Finding the biaxial strain in the (001) plane at which Ga3InO6 (Cm) reaches a target density

This section seeks the biaxial strain in the (001) plane that brings the density of Ga3InO6 (Cm) to 5.767 g/cm³, within 0.006 g/cm³. The calculations are done with PBE in VASP. Within this work, runs are possible at 0, +0.5, +1 and +1.5 % and at no other settings.

The first run, at 0 %, gives 5.851 g/cm³. It is known that stretching a crystal usually lowers its density. With the present value too high, the next run therefore uses +1 %, which yields 5.770 g/cm³. The tolerance is satisfied at this point, which concludes the search.